This memo covers a search through 9 films that contain antimony for a surface energy of 0.339 J/m², with a tolerance of 0.020 J/m². I run SevenNet-l3i5 calculations in SevenNet on one candidate at a time.

For each candidate, the mean nearest-neighbour distance is known from earlier calculations:

| candidate | crystal structure | film | mean nearest-neighbour distance (Å) |
|---|---|---|---|
| CoSb2O6(100) | P4_2/mnm | 9.3 Å | 1.989 |
| NaMgSb(100) | P4/nmm | 11.5 Å | 2.957 |
| PbSb2O6(11-20) | P-31m | 10.8 Å | 2.034 |
| PdSb2(001) | Pa-3 | 9.7 Å | 2.693 |
| K2BiSbTe4(010) | C2/m | 8.9 Å | 3.050 |
| GaSb(11-20) | wurtzite | 10.8 Å | 2.650 |
| AlGaSbP(11-20) | R3m | 4.1 Å | 2.400 |
| GaAlSb2(010) | Pmc2_1 | 15.0 Å | 2.659 |
| Ga2SbP(100) | Pmn2_1 | 4.1 Å | 2.384 |

Earlier results for films that contain antimony show that those with a larger mean nearest-neighbour distance mostly have a lower surface energy. This relation guides the choice among the candidates. The first calculation, for GaSb(11-20), gives a surface energy of 0.388 J/m². Above the target, so next comes PdSb2(001), whose mean nearest-neighbour distance is larger at 2.693 Å. It gives 0.349 J/m². That is within tolerance of the target, so this is the crystal the search was for.